The task is to find the biaxial strain in the (001) plane at which Si2GeN4 (Pm) has an effective hole mass of 1.12 mₑ, to within 0.01 mₑ. The calculations use PBE in CP2K. Only -0.8, 0, +0.8 and +1.6 % can be chosen as settings for a run.

At +1.6 %, the starting point, the result is 1.08 mₑ. The first run used a setting at one end of the range, and its value came out too low. That leaves only settings on one side, so the next run uses +0.8 %, which gives 1.09 mₑ. We keep going the same way, to −0.8 %, and obtain 1.17 mₑ. Drawing a straight line through the last two points, we expect the target at about +0.20 %. At 0 %, the nearest setting we can use, the result is 1.12 mₑ. Since this lies within the tolerance, we stop here.